**Search over pressure for a chosen Drude plasma energy of Li (bcc)**

The task is to find the pressure at which the Drude plasma energy of Li (bcc) reaches 6.995 eV, within 0.020 eV. Calculations with AM05 in Elk 10.4.9 answer this. Before these calculations, all structures were relaxed with PBE. Calculations are available only at 0, 1, 2 and 4 GPa.

The search starts at 0 GPa. The result is 6.724 eV. A value that is too low came from the first run. That run used a setting at the end of the range. The remaining candidates all lie on one side. 2 GPa comes next. The result is 6.986 eV. This value is close enough to the target. The search is complete.